### Screening crystals of two elements by density

The task is to find which of 10 crystals of two elements has a density of 4.961 g/cm³, within 0.300 g/cm³. We calculate the density for one candidate at a time with PET-OMat-S in UPET.

For every candidate, the mean atomic mass is known beforehand and listed here.

```
candidate   structure  mean atomic mass (u)
Si11Sn           P3m1                    36
Fe5Ni2           C2/m                    57
CrNi5            Cmmm                    58
TlCl        CsCl type                   120
Si7Sn3            R3m                    55
NiSb         P6_3/mmc                    90
InSn             C2/m                   117
Au3Ge           Fm-3m                   166
NbAl2          P6_222                    49
Ru3Ge      Cu3Au type                    94
```

Earlier results for crystals of two elements show that those with a higher mean atomic mass mostly have a higher density. We use this to guide the choice.

The search begins with Fe5Ni2. Its density is 8.194 g/cm³. The value is above the target, so we go to a lower mean atomic mass. Si11Sn, with 36 u, gives 2.752 g/cm³. Drawing a straight line through the last two points, we expect the target near a mean atomic mass of 45 u. We pick NbAl2 (49 u), the nearest remaining, and get 4.793 g/cm³. This is the one we were looking for, found after three runs.